# Searching crystals that contain manganese for a target maximum atomic spin moment

Search among 10 crystals that contain manganese for one with a maximum atomic spin moment of 3.87 μB, with a tolerance of 0.08 μB. The maximum atomic spin moment of each candidate is calculated in turn, with PBEsol in GPAW. The table below collects the volume per atom of each candidate, known from previous calculations.

```
candidate	volume per atom (Å³)
Mn3Zn5Ag2 (P4/mmm)	13.715
YMn2Al3 (P6/mmm)	16.788
MnFeGe (P6_3/mmc)	11.791
MnNi2Sb (Heusler)	13.264
ScMn2BiO6 (R3)	11.446
MnCr2CoGe2 (P3m1)	11.989
MnInAsSe (R3m)	26.315
MnCoSb (half-Heusler)	16.721
MnSe (Cmc2_1)	23.099
MnPb4Te3S2 (C2/m)	28.130
```

Previous data on crystals that contain manganese link a larger volume per atom to a larger maximum atomic spin moment in most cases, and that steers which candidate comes next. A first calculation on MnNi2Sb returns 3.37 μB. The result lies below the target, so the search moves to a larger volume per atom. YMn2Al3, at 16.788 Å³, gives 2.46 μB. So the rule of thumb fails for YMn2Al3, whose result moved away from the target. Other factors besides volume per atom are at work, and the search continues. With the value too low, MnPb4Te3S2 comes next for its larger volume per atom of 28.130 Å³, and it gives 4.08 μB. A linear estimate from the last two results places the target near a volume per atom of 26.660 Å³. The closest remaining candidate is MnInAsSe (26.315 Å³), which gives 4.15 μB. MnInAsSe moves the value away from the target, contrary to the rule of thumb. The volume per atom alone does not decide the outcome, so the search continues. With the value too high, MnSe comes next for its smaller volume per atom of 23.099 Å³, and it gives 3.92 μB. That matches the target within tolerance, and the search ends with this crystal.